**On the biaxial strain in the (001) plane needed for a given density in Si2GeSnO8 (P1)**

For Si2GeSnO8 (P1), the aim is a density of 3.08 g/cm³, within 0.01 g/cm³, and the biaxial strain in the (001) plane needed for it is sought through calculations with rigid-ion Morse in LAMMPS. Runs could be performed at -0.5, 0, +0.5 and +1 % and at no other settings.

The search begins at +1 %, which gives 3.03 g/cm³.

Here the value was too low, and stretching a crystal usually lowers its density. The next setting chosen on that basis was +0.5 %, giving 3.08 g/cm³. Since this is within the tolerance of the target value, the search was complete after two runs.